For Ge4TeSe2S (Pm), the band gap depends on the strain along [010] under uniaxial stress. Using LDA in CP2K 2026.2, we search for the strain along [010] under uniaxial stress that gives 0.56 eV, within 0.01 eV. Before the calculations, each structure was relaxed using rev-vdW-DF2. Consider only -3, -2, -1 and 0 %, since runs at any other setting are not possible here.

A first calculation at 0 % gives 0.62 eV.

At the outermost setting the value is too high. The remaining candidates all lie on one side, and the next is −1 %. This run gives 0.59 eV.

A straight line through the last two runs reaches the target at about −2.0 %. The nearest available setting is −2 %, which gives 0.56 eV.

Since this agrees with the target 0.56 eV within the tolerance, the search stops here.